This search determines the pressure that brings the volume per atom of InCuTe2 (I-42d) to 26.94 Å³, within 0.10 Å³. Calculations use PBEsol and are performed in VASP. Runs are available only at the following settings: 0, 1.5, 3 and 6 GPa.

Run 1, at 0 GPa: 29.61 Å³. As pressure lowers the volume per atom, a value that is too high indicates on which side to continue. The next run uses 1.5 GPa and yields 28.80 Å³. From a linear estimate the target lies at about 4.9 GPa. At 6 GPa, the nearest available setting, the value is 26.96 Å³. The tolerance is met. No further runs are made.